The goal is a density of 2.999 g/cm³, within 0.200 g/cm³. The candidates are 10 crystals of three elements. We calculate them one after the other with PBE, using VASP 6.6.1. Each candidate has a known mean atomic mass. You find it in the following table.

```
candidate         mean atomic mass (u)
KZnI3 (P4/mmm)                   97.04
SiPbI2 (R-3m)                   122.27
CdHg2S3 (P6_3mc)                101.63
ScSb3S (P4mm)                    88.46
SrPb2N2 (P-3m1)                 106.01
AlTl2O4 (Pm)                     71.39
Sr3HfBi (P1)                    130.07
RbKF2 (R-3m)                     40.64
Ca2Al2O3 (I2_13)                 26.02
Nd2Y2Cl (P-6m2)                 100.35
```

We use a trend from earlier results. In crystals of three elements, a higher mean atomic mass usually comes with a higher density.

The search begins with Nd2Y2Cl, which gives 4.427 g/cm³.

The value is above the target. So the next crystal should have a lower mean atomic mass. AlTl2O4 has 71.39 u, and it gives 7.081 g/cm³.

The result for AlTl2O4 moved away from the target. This goes against the rule of thumb. So the mean atomic mass is not all that counts. We continue the search. Since the value is too high, a candidate with a lower mean atomic mass follows, namely Ca2Al2O3 with 26.02 u. The calculation gives 2.973 g/cm³.

This is the crystal we were looking for.